Adjusting the biaxial strain in the (001) plane to bring Zr2HfTiO8 (P2/m) to a target density

Aim: find the biaxial strain in the (001) plane at which Zr2HfTiO8 (P2/m) has a density of 6.05 g/cm³ (tolerance 0.01 g/cm³). Method: PET-OMat-S, run in UPET 0.3.1. Only -1, 0, +1 and +2 % can be run, and nothing else is available.

First run at 0 %: 6.00 g/cm³. The result is too low, and stretching a crystal usually lowers its density. Moved to −1 % accordingly, which gives 6.05 g/cm³. That meets the target of 6.05 g/cm³ within tolerance. No further runs needed.